Setting the strain along [010] under uniaxial stress to reach a chosen volume per atom in Pb4TeSe2S (C2/m)

We want to find the strain along [010] under uniaxial stress at which the volume per atom of Pb4TeSe2S (C2/m) reaches 30.13 Å³, within 0.02 Å³. We answer this with calculations using PET-MAD-S 1.6 in UPET. The runs are limited to -1, 0, +1 and +2 %.

The first run is at 0 %. It gives 30.17 Å³.

The value so far is too high. We know that stretching a crystal usually gives it more volume. So the next run used -1 %. It gave 30.06 Å³.

-1 % and 0 % are neighbouring settings. Their results enclose the target of 30.13 Å³. Still, both miss the tolerance. The nearer result is for 0 %, at 30.17 Å³. A straight line between them meets the target at about -0.4 %.